At which pressure does NiIrRu2 (P2/m) have a density of states near the Fermi level of 1.158 states/eV per atom, within 0.005 states/eV per atom? The calculations below, done with PBE in Elk, answer this. The geometries come from a prior relaxation with PBEsol. We can only run the calculations at 0, 5, 10 and 20 GPa.

Run one, at 0 GPa: 1.219 states/eV per atom. With the first run at the limit of the range giving a value that was too high, every remaining setting lies on one side of it. Next in line was 5 GPa, which gave 1.188 states/eV per atom.

A straight line through the last two runs reaches the target at about 9.8 GPa. The nearest available setting is 10 GPa, which gives 1.160 states/eV per atom. This lies within the tolerance of the target, which ends the search.